### Crystals that contain sulfur with a prescribed effective hole mass

Among 10 crystals that contain sulfur, the one sought has an effective hole mass of 1.27 mₑ, allowing 0.04 mₑ. Its effective hole mass is obtained candidate by candidate with r2SCAN in GPAW.

From earlier calculations, the band gap of every candidate is already known:

| candidate | structure | band gap (eV) |
|---|---|---|
| Lu2VAsS8 | I-4m2 | 1.02 |
| LiSbS2 | P3m1 | 0.75 |
| Zn4CdS5 | P3m1 | 1.93 |
| ZnCd5Se3S3 | P3m1 | 1.14 |
| AgSbS2 | C2/c | 1.58 |
| CsAlS2 | C2/c | 4.10 |
| TiSnS4 | I-4 | 1.30 |
| AlAuSeS | Cc | 1.87 |
| Zn5HgTe3S3 | P3m1 | 0.51 |
| MgPbS2 | P3m1 | 1.43 |

Within crystals that contain sulfur, earlier results link a larger band gap to a larger effective hole mass in most cases, which guides the choice of candidates.

1. The search opens with ZnCd5Se3S3, whose effective hole mass comes out as 0.33 mₑ.
2. Since the result falls short of the target, CsAlS2 follows, its band gap being larger at 4.10 eV. The result is 1.93 mₑ.
3. Too high a value calls for a smaller band gap. The candidate AlAuSeS, with 1.87 eV, is calculated next and gives 0.44 mₑ.
4. The value is below the target. A candidate with a larger band gap, Zn4CdS5 at 1.93 eV, gives 0.68 mₑ.

No match was found. Judging by the results gathered and the rule used to steer the search, the expected band gap lies between 1.93 eV and 4.10 eV, but none of the candidates not yet tried falls within it. Of the crystals computed, Zn4CdS5 came closest, at 0.68 mₑ.